The aim is to find the biaxial strain in the (001) plane at which Hf3Nb5N8 (Fmm2) has a volume per atom of 11.06 Å³, within 0.04 Å³. The volume per atom is calculated with MACE-MPA-0 in MACE. Calculations are available only at -3, -1.5, 0, +1.5 and +3 %.

The search begins at −1.5 %, with a result of 10.86 Å³.

Given that stretching a crystal usually gives it more volume and that the present value is too low, the next run uses 0 %. Its result is 11.06 Å³. With this result inside the tolerance, the search is complete after two runs.